We search 12 crystals that contain nitrogen for one with a density of 8.01 g/cm³ to within 0.20 g/cm³. Candidates are calculated one after another using PET-OMat-S in UPET 0.3.1.

For all candidates, the mean atomic mass is known in advance, as given in the following table.

```
candidate    structure  mean atomic mass (u)
Na3BN2          P2_1/c                 17.97
Lu3InN4         P4/mmm                 86.97
Mn2In2N3Cl3      P-6m2                 48.79
ZrTaNbN3          P3m1                 67.85
In4AsPN2            Pm                 74.15
Cr4Sn2CN         P-3m1                 58.93
ZrTi3Nb2N6        P3m1                 42.06
Hf3V5N8           Pmm2                 56.39
Zr2Hf2NbN5      I4/mmm                 70.24
Nb6MoN7           R-3m                 53.67
Sc3GaN4             Cm                 32.58
Ti2VCN2          P-3m1                 31.12
```

The choice of the next candidate follows a tendency seen in earlier results for crystals that contain nitrogen, where a higher mean atomic mass mostly goes with a higher density. A first calculation for ZrTi3Nb2N6 yields 6.64 g/cm³. This is too low, so a crystal with a higher mean atomic mass comes next: Nb6MoN7, whose mean atomic mass is 53.67 u. It gives 8.15 g/cm³. No further crystals need to be examined, since this one meets the target within the tolerance.